This section records a search for the biaxial strain in the (110) plane that brings the density of CoSi (P2_13) to 6.775 g/cm³, with a tolerance of 0.030 g/cm³. All runs use PBEsol in VASP. Calculations are available only at the following settings: -3, -1.5, 0, +1.5 and +3 %.

Starting at 0 %, the result is 6.849 g/cm³. Because stretching a crystal usually lowers its density, a value that is too high points the search towards +3 %, where the result is 6.594 g/cm³. The last two runs, joined by a straight line, point to about +0.9 %. The nearest setting that can be used is +1.5 %, giving 6.721 g/cm³. The search ends without a suitable setting. The target of 6.775 g/cm³ lies between the results for the adjacent settings 0 % and +1.5 %, yet both fall outside the tolerance. The closer of the two is +1.5 %, with 6.721 g/cm³. A straight line between them reaches the target at roughly +0.9 %.